### The strain along [001] under uniaxial stress at which WSi2 (I4/mmm) reaches a target maximum zone-centre phonon frequency without LO shift

At which strain along [001] under uniaxial stress does the maximum zone-centre phonon frequency without LO shift of WSi2 (I4/mmm) come to 458.79 cm⁻¹, within 3.00 cm⁻¹? We determine this with PET-OMat-S in UPET. Only the settings -2, -1, 0, +1 and +2 % are open to calculation.

The first run, at 0 %, gives 433.72 cm⁻¹.
The result falls short of the target, but one run alone does not indicate the direction. A second run at −2 % gives 459.44 cm⁻¹.
The value falls within the tolerance, and the search concludes here.
Between the runs, the value of exactly 458.79 cm⁻¹ corresponds to about −1.95 %.